# Screening crystals of space group R-3m by density

The task was to find, among 10 crystals of space group R-3m, one whose density was 6.884 g/cm³ within 0.300 g/cm³. Candidates were calculated one at a time with PET-OMat-S in UPET 0.3.1. The mean atomic mass was already known for each candidate and is listed below.

```
candidate  mean atomic mass (u)
TaNbW2Mo4                128.17
Zr2C                      64.82
HfTiGe2                   92.90
GaP                       50.35
GdTaP2Cl2                 78.51
CoRuSi4                   45.39
Hf2C                     123.00
Li4AsCl                   23.02
ZnGeS2                    50.53
FeCoRuGe                  72.12
```

For crystals of space group R-3m, a higher mean atomic mass had mostly come with a higher density in earlier results, so the search followed that trend. First, Li4AsCl was calculated and gave 1.946 g/cm³. Since the result was too low, we chose FeCoRuGe, with a higher mean atomic mass of 72.12 u. It gave 9.400 g/cm³. A linear estimate from the last two results gave a mean atomic mass of about 55.55 u. The closest remaining candidate was ZnGeS2 (50.53 u), which gave 4.569 g/cm³. Following a straight line through the last two points to a mean atomic mass of about 60.88 u, we chose Zr2C (64.82 u). The result was 6.213 g/cm³. The search ended without a match. Going by the results so far and the rule that guided the search, the wanted crystal should have had a mean atomic mass between 64.82 u and 72.12 u, but none of the untried candidates fell in that range. The closest result was that of Zr2C, at 6.213 g/cm³.